Which biaxial strain in the (001) plane gives LaLuAl2O6 (I-42m) a band gap of 4.46 eV, within 0.01 eV? We address this with r2SCAN calculations in the unnamed code. Calculations are available only at 0, +1, +2 and +3 %.

We begin with 0 %, which gives 4.37 eV. A value that is too low results from the first, extreme setting. Only the settings on one side stay in play. +1 % follows and gives 4.46 eV. The search is complete after two runs, as this result lies within the tolerance.